Which of 12 crystals that contain cerium has a mean nearest-neighbour distance of 2.57 Å, within 0.04 Å? The mean nearest-neighbour distance is calculated with PBE in VASP 6.6.1, one candidate at a time.

Listed below: the known mean atomic mass of all candidates.

\begin{tabular}{lrr}
\hline
candidate & structure & mean atomic mass (u) \\
\hline
BaCeO2F2 & R3m & 57.9 \\
Ce2LuScO6 & P3m1 & 59.6 \\
SrCeNiO4 & I4mm & 50.1 \\
CeGa2PbO6 & R32 & 58.3 \\
CeAl2PbO6 & R32 & 49.7 \\
Ce4ZnCu2Au & Pmmm & 118.7 \\
CeFeNiSi & Cmcm & 70.7 \\
CeNi4Sn & Cmmm & 82.3 \\
CeO & R3m & 78.1 \\
CePdBi & half-Heusler & 151.8 \\
Ce2Al2SiGe & Imm2 & 72.5 \\
Ce3TiO8 & P4/mmm & 49.7 \\
\hline
\end{tabular}

For crystals that contain cerium, a higher mean atomic mass has mostly gone with a larger mean nearest-neighbour distance in earlier results. The choice is guided by that.

The first candidate is BaCeO2F2, and its mean nearest-neighbour distance comes out as 2.36 Å.

That is too low, so a crystal with a higher mean atomic mass is next: CeO, whose mean atomic mass is 78.1 u. It gives 2.37 Å.

Since the result falls short of the target, CeNi4Sn follows, with a higher mean atomic mass of 82.3 u, and yields 2.55 Å.

This crystal is the one sought, matching 2.57 Å. The search ends after three runs.